A search of crystals that contain silicon for a given minimum optical phonon frequency

We seek, among 12 crystals that contain silicon, a crystal whose minimum optical phonon frequency is 78.6 cm⁻¹ to within 5.0 cm⁻¹. Each candidate is calculated in turn using SevenNet-0 in SevenNet.

For each candidate, the bulk modulus from earlier calculations is:

| candidate | structure | bulk modulus (GPa) |
|---|---|---|
| HfTiNb2Si8 | Cm | 143.80 |
| Ni6Pt2Si7Ge | Pm | 151.68 |
| Co3W3Si2Ge | P-6 | 251.04 |
| ZnAg2SiS4 | I-42m | 51.02 |
| SiGeSn2O8 | I-4 | 179.74 |
| Ni6Si2Ge | P-62m | 183.36 |
| HfCd2SiN4 | Pc | 130.94 |
| MgSiO3 | Imm2 | 159.57 |
| Ti2Co2SiGe | Pmn2_1 | 174.81 |
| Si3Ge5Sn2 | Imm2 | 53.88 |
| Si3PbC4 | R3m | 155.56 |
| SiSnC2 | R3m | 186.12 |

Earlier results for crystals that contain silicon show that those with a higher bulk modulus mostly have a higher minimum optical phonon frequency. This guides the choice of the next candidate.

We begin with Si3Ge5Sn2 and obtain 46.2 cm⁻¹.

This is too low, so a crystal with a higher bulk modulus is tried next: HfCd2SiN4, whose bulk modulus is 130.94 GPa. It gives 77.5 cm⁻¹.

Since this agrees with the target 78.6 cm⁻¹, the crystal sought has been found.